**SiGeSn2O8 (Cmm2): finding the right strain along [001] under uniaxial stress for a target minimum direct gap**

Take SiGeSn2O8 (Cmm2). Which strain along [001] under uniaxial stress gives it a minimum direct gap of 1.838 eV, to within 0.020 eV? We'll find out by running PBEsol+D3(BJ) in GPAW 26.7.0. Before these runs, the structures had already been relaxed, using PBEsol. We can't pick any setting we like. We can run at -4.5, -3, -1.5 and 0 %, and only there.

The first run is at 0 %, and it gives 1.441 eV.

The first run used the extreme setting. Its value came out too low. That leaves one direction. We try -1.5 % and get 1.573 eV.

The straight line through the last two results reaches the target near -4.5 %. So next is -4.5 %, the closest we have. That gives 1.841 eV.

That is within the tolerance. We stop here.

Here are all the runs, in the order we made them.

| strain (%) | minimum direct gap (eV) |
|---|---|
| 0 | 1.441 |
| -1.5 | 1.573 |
| -4.5 | 1.841 |